## A target density among crystals that contain magnesium

The question is which of 10 crystals that contain magnesium has a density of 2.250 g/cm³, within 0.200 g/cm³. We calculate the density with PET-MAD-S 1.6 in UPET, one candidate at a time. What we already know for every candidate is the mean atomic mass, listed here.

| candidate | structure | mean atomic mass (u) |
|---|---|---|
| Mg2CdHg2Te5 | C222 | 120.02 |
| MgHgTe2 | Fd-3m | 120.02 |
| MgCd3SeS3 | Pm | 67.09 |
| Mg2AsCl | R3m | 39.75 |
| K2Mg3Ga3 | R3m | 45.03 |
| MgHg4S5 | I-4 | 98.70 |
| Mg6As3P | R-3m | 40.16 |
| MgH2 | rutile | 8.77 |
| MgAl | Fd-3m | 25.64 |
| MgCdS2 | P-4m2 | 50.21 |

The choice is guided by earlier results for crystals that contain magnesium, in which a higher mean atomic mass mostly came with a higher density.

The first candidate is Mg6As3P, which gives 2.913 g/cm³. Too high. We go to a lower mean atomic mass and take MgAl, whose mean atomic mass is 25.64 u. That gives 2.266 g/cm³. So this crystal is the match, and the search ends after two runs.